Finding the thickness of a film with (010) faces that gives Cd4TeSeS2 (Cm) the wanted ionisation energy

This entry searches for the thickness of a film with (010) faces at which the ionisation energy of Cd4TeSeS2 (Cm) is 5.923 eV, allowing 0.010 eV. PBEsol calculations in GPAW supply the values. Before these calculations, all structures were relaxed with r2SCAN. The calculations can be set up at 4.3, 6.4, 8.6 and 10.7 Å, and at no other settings.

At 8.6 Å the result is 5.761 eV. That is lower than wanted. A second run at 10.7 Å, to find the direction, gives 5.673 eV.

The direction was wrong. On the other side, at 6.4 Å, the value is 5.782 eV. That moved toward the target without reaching it. Going further, to 4.3 Å, gives 5.923 eV. This meets the target of 5.923 eV within the tolerance, which ends the search.